## How to search crystals that contain magnesium for a target band gap

Our goal is a crystal with a band gap of 7.49 eV, within 0.10 eV, chosen from 10 crystals that contain magnesium. The calculations use r2SCAN in VASP 6.6.1, and we run them for one candidate at a time. The following table gives one value per candidate: its formation energy, as found in earlier calculations.

```
candidate    structure  formation energy (eV/atom)
Mg5PbSe4S2          Cm                      −1.323
Mg2Cd3Ag3        P-6m2                      −0.121
MgHg2PbTe4         R3m                      −0.409
MgV2ZnO6          Amm2                      −2.558
MgCu2GeSe4       I-42m                      −0.587
LuMgNO          P4/mmm                      −2.423
MgZn8CdSe10       P3m1                      −0.883
MgScGaO4           R3m                      −2.991
Mg3Al2N4          C2/c                      −1.200
K2MgF4          I4/mmm                      −3.425
```

Earlier calculations on crystals that contain magnesium show a trend that guides our choice: crystals of this kind with a higher formation energy mostly have a smaller band gap. We begin the search with Mg3Al2N4. The result is 3.49 eV. Since the value is too low, a crystal with a lower formation energy is chosen next. This is K2MgF4, with −3.425 eV/atom, and it gives 7.52 eV. This time the result is 7.52 eV for K2MgF4, and that meets the target. In total we needed two runs.